# Searching crystals of space group P-3m1 that contain carbon for a given Debye temperature

One candidate at a time, SevenNet-l3i5 calculations in SevenNet 0.13.0 give the Debye temperature of 13 crystals of space group P-3m1 that contain carbon until one reaches 475.5 K, within 10.0 K. The mean nearest-neighbour distance of every candidate is known from earlier calculations and listed below.

```
candidate     mean nearest-neighbour distance (Å)
HfTaC2                                     2.3125
Hf3V3Al6C10                                2.0752
TaMoC2                                     2.2418
ZrAlWC                                     2.3482
Ti3Nb3Al2C4                                2.2708
Hf3Nb3Al6C10                               2.1124
TiAl4C4                                    2.0156
Dy2CF2                                     2.4081
HfNbC2                                     2.3196
Hf3Ta3Al6C10                               2.1080
TaNbC2                                     2.2826
HfTi2CN2                                   2.1781
HfNb2C3                                    2.2696
```

Earlier results for crystals of space group P-3m1 that contain carbon show that a larger mean nearest-neighbour distance mostly goes with a lower Debye temperature. This guides the choice.

1. Starting with Hf3V3Al6C10 gives 636.1 K.
2. Above target, so HfTi2CN2 is chosen for its larger mean nearest-neighbour distance of 2.1781 Å. It yields 627.1 K.
3. The last result is above the target, so the search moves to a larger mean nearest-neighbour distance. HfTaC2, with 2.3125 Å, gives 477.2 K.

With this result, the crystal sought is identified.